The question was which of 14 crystals that contain lutetium had a band gap of 4.4 eV, within 0.1 eV. The band gap was calculated for one candidate at a time with HSE06@PBE in GPAW 26.7.0. Relaxation of the crystal structures had been carried out beforehand with PBE.

The table below gives the mean atomic mass of every candidate, which was known beforehand.

```
candidate              mean atomic mass (u)
LaLuTa2O8 (P2)                           67
CsRbLu2Se4 (P1)                         111
LuAlBi2O6 (R3)                           72
BaCaLuAsO6 (F-43m)                       52
LuNbSi2O8 (I-4m2)                        38
LuYTa2O8 (P2)                            63
Cs2LiLuCl6 (Fm-3m)                       66
La2LuYO6 (Pm)                            64
LuYO3 (P-3m1)                            62
Lu2TaNbSi4O16 (P-4m2)                    41
Lu2GaInO6 (P-6m2)                        63
LaLuTl2S4 (C2/m)                        106
Lu2SO2 (P-3m1)                           83
LaLuS3 (P2_1/m)                          82
```

In selecting candidates, I relied on the trend found earlier for crystals that contain lutetium: those with a higher mean atomic mass mostly showed a smaller band gap.

1. The calculation for CsRbLu2Se4, the first candidate, gave 2.8 eV.
2. To bring the value up, the search moved to a lower mean atomic mass: Lu2SO2, with 83 u, gave 4.2 eV.
3. A straight line through the last two results placed the target at a mean atomic mass of about 79 u. Of the remaining candidates, LaLuS3 came nearest, with 82 u, and gave 2.8 eV.
4. With LaLuS3, the value moved further from the target, against expectation. This indicated that other factors besides the mean atomic mass played a part, and the search continued. Since the result was too low, the next candidate was chosen with a lower mean atomic mass. This was LuYO3 (62 u), which gave 5.9 eV.
5. A linear estimate from the last two results put the target near a mean atomic mass of 72 u. The closest remaining candidate was LuAlBi2O6 (72 u), which gave 4.4 eV.

With this result the crystal being looked for had been found, after five runs.